Here, 15 crystals of space group P4/mmm are candidates. One of them should have a Young's modulus of 215.01 GPa, within 9.00 GPa. The candidates are calculated one by one with SevenNet-0, using SevenNet 0.13.0. Earlier work provides mean nearest-neighbour distance for each candidate, as listed in the following table.

| candidate | mean nearest-neighbour distance (Å) |
|---|---|
| ScAl2GaSb4 | 2.87 |
| Mg2HfTiO6 | 2.12 |
| SnPb3Te3Se | 3.17 |
| SrCaTi2O6 | 2.11 |
| K2TaNbO6 | 2.19 |
| CoCu6Ag | 2.54 |
| TiNb3Ru4 | 2.70 |
| MnAl2Ru | 2.59 |
| MnCo6Pt | 2.51 |
| ZrTi2NbN4 | 2.17 |
| TiTaPb2O6 | 2.15 |
| Ta3Nb | 2.88 |
| Ba2Ca2Zn3HgO8 | 2.17 |
| Ba3Hf2TaO9 | 2.26 |
| Al2CuPtRu2 | 2.59 |

For crystals of space group P4/mmm, earlier results indicate that a larger mean nearest-neighbour distance mostly goes with a lower Young's modulus. The candidates are chosen with this in mind.

The first choice is MnAl2Ru, with a result of 145.19 GPa.

The result is too low. A smaller mean nearest-neighbour distance is therefore sought. Ba3Hf2TaO9 is chosen (2.26 Å), and it gives 216.77 GPa.

The crystal sought has therefore been found.